## Finding the share of Ge replaced by C that gives Si5Ge6Sn (Pm) a target lattice parameter a

This search looks for the share of Ge replaced by C that brings the lattice parameter a of Si5Ge6Sn (Pm) to 6.70 Å, to within 0.07 Å, using PET-MAD-S 1.6 calculations in UPET 0.3.1. Calculations can be performed at 0, 16.7, 66.7, 83.3 and 100 % only.

The search starts at 66.7 %, where the result is 6.42 Å. Too low, but a single run cannot show which way to move. The second run, at 100 %, yields 5.50 Å. The direction was wrong. A run at 0 %, on the opposite side, gives 6.92 Å. The last two runs define a straight line that meets the target at about 15 %. The nearest possible setting, 16.7 %, yields 6.69 Å. With this result inside the tolerance, the workflow finishes after four runs.